The target is a density of 6.80 g/cm³ for ScInN2 (R-3m), with a tolerance of 0.01 g/cm³. The pressure is varied between runs, each calculated with PET-MAD-S 1.6 in UPET 0.3.1. At settings other than 0, 2, 4 and 8 GPa, no runs could be done.

The calculation at 0 GPa serves as a starting point and gives 6.55 g/cm³. It is known that pressure raises the density. With the current value too low, the search therefore moves to 2 GPa, where the result is 6.61 g/cm³. By a linear estimate based on the last two runs, the target lies at about 8.3 GPa. The next run is therefore at 8 GPa, with the result 6.80 g/cm³. The deviation from the target is now within the tolerance, and the search is concluded.